This section searches 11 crystals that contain magnesium for a longitudinal speed of sound of 4.47 km/s, within 0.08 km/s. Each candidate is calculated in turn with PET-OMat-S in UPET.

For every candidate, the mean atomic mass is already known. It is given in the table below.

```
candidate     structure  mean atomic mass (u)
Mg2Cd2TeSeS2       Amm2                 68.02
Mg3Zn2Se2S3          Cm                 45.78
MgZn3C4N8            C2                 23.78
Mg2CdCoO4            Pm                 35.49
Mg3Zn3Ga4N8          C2                 36.67
Mg2ZrVS6             R3                 38.31
MgPb2Se2S          P3m1                104.78
MgGaB2C2           Pmm2                 23.28
Mg5TeS4           I-4m2                 37.74
Mg2Cd3TeS4        I-4m2                 64.17
MgZnCd2Se4         Imm2                 78.80
```

Among crystals that contain magnesium, a higher mean atomic mass mostly goes with a lower longitudinal speed of sound. The search uses this to pick candidates.

A first calculation for MgPb2Se2S yields a longitudinal speed of sound of 3.52 km/s. Too low a value calls for a lower mean atomic mass. The next candidate is MgZnCd2Se4, at 78.80 u. The result is 3.85 km/s. A linear estimate from the last two results gives a mean atomic mass of about 29.99 u. The closest remaining candidate is Mg2CdCoO4, with 35.49 u. Its result is 5.93 km/s. By a straight line through the last two points, the target lies near a mean atomic mass of 65.89 u. Of the candidates left, Mg2Cd3TeS4 is closest, with 64.17 u. It yields 4.20 km/s. The result is too low. So the search turns to a lower mean atomic mass. The choice is Mg3Zn2Se2S3, at 45.78 u. Its result is 5.06 km/s. The mean atomic mass of the wanted crystal is expected between 45.78 u and 64.17 u. This follows from the results so far and the rule used in the search. No untried candidate falls between these values. The search closes after five runs. The nearest result is that of Mg2Cd3TeS4, at 4.20 km/s.